Tuning the volume per atom of In2AsP (P-4m2) through the share of In replaced by Ga

Our aim is to find the share of In replaced by Ga at which In2AsP (P-4m2) has a volume per atom of 27.26 Å³, within 0.30 Å³. To this end we carry out a series of r2SCAN calculations in the unnamed plane-wave code. In answering this, we are restricted to the settings at which a run can be made, namely 0, 25, 50, 75 and 100 %.

The search opens with a run at 75 %, which gives 22.76 Å³. Since the result is too low and one point does not reveal the direction, we try 50 % next and obtain 24.10 Å³. The last step went in the right direction but not far enough, so we move further on, to 25 %. It gives 25.56 Å³. Since the last step helped but did not reach the target, we go further, to 0 %, where the calculation gives 27.09 Å³. The result therefore lies close enough to the target of 27.26 Å³, and we stop after four runs.